To find which of 11 crystals of space group R3m has a transverse speed of sound of 2.194 km/s within 0.060 km/s, candidates are calculated one at a time with MACE-MPA-0 in MACE.

The following values of mean nearest-neighbour distance come from earlier calculations on the candidates.

```
candidate	mean nearest-neighbour distance (Å)
SrTiO3	2.05
MgRh4O8	2.01
HfCoSi2Ge2	2.40
Si8SnC	2.26
Fe2Co2Ni	2.49
Sc3AlGaN5	2.17
NaScPBr	2.75
Mg4Te2SeS	2.62
Zr2Hf2N3	2.27
Al2Ga3SbP4	2.40
Mg3GaInO6	1.99
```

In earlier results for crystals of space group R3m, mean nearest-neighbour distance and transverse speed of sound have mostly moved in opposite directions, a larger mean nearest-neighbour distance going with a lower transverse speed of sound. This helps decide which candidate to try.

The first candidate is Si8SnC, with a transverse speed of sound of 3.209 km/s.

To bring the value down, a crystal with a larger mean nearest-neighbour distance is chosen: Mg4Te2SeS, at 2.62 Å. It gives 2.200 km/s.

Since the value is within the tolerance, this crystal is the answer, and no further crystals need to be checked.